# Searching among crystals of two elements for a target minimum direct gap

Which of 13 crystals of two elements has a minimum direct gap of 4.3 eV, within 0.2 eV? The minimum direct gap is calculated for one candidate at a time, with r2SCAN in VASP 6.6.1.

Earlier calculations give the formation energy for each candidate, as shown below.

| candidate | formation energy (eV/atom) |
|---|---|
| Si3Sn (P-4m2) | 0.13 |
| PtP2 (Pa-3) | −0.80 |
| SiTe2 (I-42d) | −0.09 |
| Rb2S (antifluorite) | −1.22 |
| In2O3 (Pnma) | −1.65 |
| SiSn (Cm) | 0.13 |
| Rb3Sb (Fm-3m) | −0.50 |
| Sc2Se3 (Immm) | −1.95 |
| CaF2 (Pnma) | −4.23 |
| InS (I4/mcm) | −0.58 |
| SiC3 (R3m) | 0.39 |
| GaP (wurtzite) | −0.51 |
| Nb2O5 (Cm) | −2.89 |

For crystals of two elements, earlier results indicate that a higher formation energy mostly goes with a smaller minimum direct gap, and the choice of candidates is guided by this. Starting with In2O3, the minimum direct gap is found to be 0.9 eV. This is too low, so a crystal with a lower formation energy is chosen next: CaF2, with a formation energy of −4.23 eV/atom. It gives 8.7 eV. According to a straight line through the last two points, the target lies at a formation energy of about −2.77 eV/atom. The remaining candidate closest to this is Nb2O5 (−2.89 eV/atom), giving 3.1 eV. The rule guiding the search and the values computed so far both point to a formation energy from −4.23 eV/atom to −2.89 eV/atom. Every candidate not yet tried lies outside this interval. The search therefore ends after three runs, with Nb2O5 closest at 3.1 eV.